The aim is to find the biaxial strain in the (0001) plane at which AlGa3O6 (R3) has a mean nearest-neighbour distance of 1.9483 Å to within 0.0020 Å. Each run is a PET-OMat-S calculation in UPET 0.3.1. Calculations are available only at -1, 0, +1 and +2 %.

At 0 %, the first calculation yields 1.9263 Å. The search moves to +1 %, because the value is too low and stretching a crystal usually moves its atoms apart. The result there is 1.9370 Å.

A linear estimate from the last two points gives about +2.1 %. The closest setting available, +2 %, gives 1.9487 Å. That matches the target of 1.9483 Å within the tolerance, and the search stops here.